A target mean nearest-neighbour distance among crystals that contain antimony

We search 10 crystals that contain antimony for a mean nearest-neighbour distance of 3.1771 Å, within 0.0300 Å, calculating one candidate at a time with SevenNet-0 in SevenNet. Each candidate's mean atomic mass is known already. These values are listed below.

\begin{tabular}{lrr}
\hline
candidate & structure & mean atomic mass (u) \\
\hline
Al2GaSb3 & P3m1 & 81.49 \\
K3Nb2SbO9 & P4/mmm & 37.92 \\
Al8SbP7 & Cm & 34.65 \\
Zn4Sb2S & P4/mmm & 76.73 \\
AlGa5Sb5P & Cm & 84.61 \\
SrCd2Sb2 & P-3m1 & 111.19 \\
In6SbAsP4 & Cm & 84.12 \\
Ba3In2Sb4 & C2/m & 125.41 \\
NbSb2O7F & Cmmm & 42.49 \\
Ga2Sb2As3P & R3m & 79.84 \\
\hline
\end{tabular}

Since earlier results for crystals that contain antimony show that a higher mean atomic mass mostly comes with a larger mean nearest-neighbour distance, we choose the next candidate with this in mind.

The first candidate is In6SbAsP4, whose mean nearest-neighbour distance comes out at 2.6024 Å.

The value is too low. A higher mean atomic mass should help, so we take Ba3In2Sb4, whose mean atomic mass is 125.41 u, and obtain 3.1701 Å.

This crystal satisfies the target of 3.1771 Å, which ends the search.